The goal is to find the biaxial strain in the (100) plane at which the in-plane stress of Na2PtH4 (I4/mmm) comes to -1.881 GPa, give or take 0.200 GPa. The tool for this is PBEsol, run in VASP. The calculations could be run only at -3, -1.5, +1.5 and +3 %.

We start at +1.5 %. The result is 0.820 GPa. A known effect guides the next step: more stretching needs more tensile stress. The value so far is too high. So the search moves to -1.5 %. That run gives -0.910 GPa. The last two runs define a straight line. It hits the target at roughly -3.2 %. At -3 %, the nearest setting, the value is -1.942 GPa. That is within the tolerance, so the search ends here.